For ZrTi3O8 (Cm), the question is which biaxial strain in the (010) plane brings the strain normal to the plane to −1.16 %, within 0.30 %. This is answered by calculations with SevenNet-0+D3(BJ) in SevenNet 0.13.0. Runs are limited to -3, -1.5, +1.5 and +3 %, and no intermediate settings are available.

A first calculation is made at −3 % and gives 2.50 %. So far the value is too high. It is known that a crystal that is stretched in a plane usually gets thinner across it. The search therefore moves to +1.5 %, which gives −1.31 %. With this, the target of −1.16 % is met within the tolerance, and the search stops here.